Screening crystals that contain indium for a target Debye temperature

Goal: among 12 crystals that contain indium, find one with a Debye temperature of 520.49 K within 20.00 K. The Debye temperature is computed with PET-OMAD-S in UPET 0.3.1 for one candidate after another. The table below lists the volume per atom of each candidate from earlier calculations.

| candidate | volume per atom (Å³) |
|---|---|
| AlGaIn2As4 (Cm) | 25.5 |
| NaInSe2 (R-3m) | 23.8 |
| Al2Ga3InSb6 (P31m) | 29.7 |
| AlGa2In2Sb5 (R3m) | 31.0 |
| AlIn4Sb4As (R-3m) | 25.5 |
| GaInB2N4 (I-4) | 8.9 |
| Al2InAsP2 (Imm2) | 22.8 |
| LuScIn2N4 (P2/m) | 12.3 |
| GaIn4Sb5 (Imm2) | 33.3 |
| Ga2InAs3 (Imm2) | 24.5 |
| ScInN2 (Pmmn) | 11.8 |
| In2SbP (R3m) | 29.8 |

Earlier results for crystals that contain indium show that those with a larger volume per atom mostly have a lower Debye temperature. This relation guides the choice among the candidates. Starting with Al2Ga3InSb6, I obtain a Debye temperature of 234.26 K. Since the result is below the target, I picked a crystal with a smaller volume per atom: LuScIn2N4, at 12.3 Å³. It gives 507.95 K. This is the crystal I was looking for, so the search ends here.